In this protocol the strain along [001] under uniaxial stress is varied until the volume per atom of Zr3HfO8 (Pmm2), calculated with PET-OMAD-S+D3(BJ) in UPET 0.3.1, matches 10.921 Å³ within 0.020 Å³. The setup permits computations at -1.2, 0, +1.2 and +2.4 %, and no further settings are included in the series.

The search opens with a run at -1.2 %, which gives 10.714 Å³. As the current result is too low and stretching a crystal usually gives it more volume, the search continues on the side this indicates, with +1.2 %. That run gives 10.915 Å³. This lies within the tolerance around the target of 10.921 Å³, so the search ends here after two runs.